# Finding one of the crystals that contain boron with the wanted minimum direct gap

The question for this part of the work was which of 9 crystals that contain boron reaches a minimum direct gap of 1.99 eV, within 0.30 eV. We answered it with PBE+D3(BJ) calculations in GPAW, one candidate after another.

Previous calculations provide the mean nearest-neighbour distance for all candidates, which are summarised in the table that follows.

```
candidate       mean nearest-neighbour distance (Å)
BPO4 (I-4)                                    1.485
GaB3P4 (P-43m)                                2.045
AlBPN (R3m)                                   1.765
AlBBiAs (R3m)                                 2.250
BAsO4 (I-4)                                   1.519
NaBF4 (Cmcm)                                  1.561
AlB5P6 (P-62m)                                1.895
AlBSbAs (R3m)                                 2.229
BPS4 (I222)                                   1.958
```

Within crystals that contain boron, earlier results show the mean nearest-neighbour distance and the minimum direct gap moving in opposite directions for the most part, with a larger mean nearest-neighbour distance mostly meaning a smaller minimum direct gap, and this informed the order of the search.

For AlBBiAs, the first candidate, the minimum direct gap turned out to be 0.33 eV. As that fell short of the target, GaB3P4 followed, a crystal with a smaller mean nearest-neighbour distance (2.045 Å), and it gave 0.27 eV. The calculation for GaB3P4 did not follow the rule of thumb and led away from the target, so the mean nearest-neighbour distance cannot be the whole story. We pressed on with the remaining candidates. Since the value lay below the target, the next candidate was AlB5P6, which has a smaller mean nearest-neighbour distance of 1.895 Å, and its calculation returned 0.46 eV. The result was too low. We therefore chose a candidate with a smaller mean nearest-neighbour distance, AlBPN with 1.765 Å, and obtained 1.70 eV. With this result the sought crystal had been found, and no further candidates were examined.